We looked for a crystal with a c-axis phonon-limited resistivity at 300 K of 77 μΩ cm, give or take 2 μΩ cm, among 12 crystals of two elements. Candidates were calculated one by one with r2SCAN in the unnamed code. From earlier calculations, the candidates have the following values of Drude plasma energy:

```
candidate,structure,Drude plasma energy (eV)
Al2Ir,P4/mmm,6.9
V2In,I4/mmm,4.2
CoRu2,P-62m,4.6
AlCu5,P-62m,8.0
IrRu,WC type,8.2
TaMo2,P4/mmm,7.0
Cu3Au,I4/mmm,8.2
Ti2C,R-3m,3.8
CuPt3,P4/mmm,7.2
YB2,P6/mmm,5.2
NbB2,P6/mmm,8.6
CuRh2,I4/mmm,6.3
```

The choice is guided by earlier results for crystals of two elements, where the c-axis phonon-limited resistivity at 300 K is mostly lower when the Drude plasma energy is higher.

1. The first candidate is Cu3Au, with a c-axis phonon-limited resistivity at 300 K of 2 μΩ cm.
2. The result is below the target, so the next candidate should have a lower Drude plasma energy. V2In, with 4.2 eV, comes out at 78 μΩ cm.

So this is the crystal we were looking for.